Strain along a shortest lattice vector under uniaxial stress needed for a chosen minimum direct gap in Mo2Se3S (single layer)

Target: a minimum direct gap of 1.52 eV for Mo2Se3S (single layer), within 0.01 eV. I vary the strain along a shortest lattice vector under uniaxial stress and calculate with r2SCAN, using VASP. The geometries come from an earlier PBE relaxation. Runs are possible at 0, +1, +2 and +4 % only.

Starting point +1 %. Result: 1.55 eV. Too high, direction unknown. I try +2 % and get 1.51 eV. This is close enough to 1.52 eV. The search ends after two runs.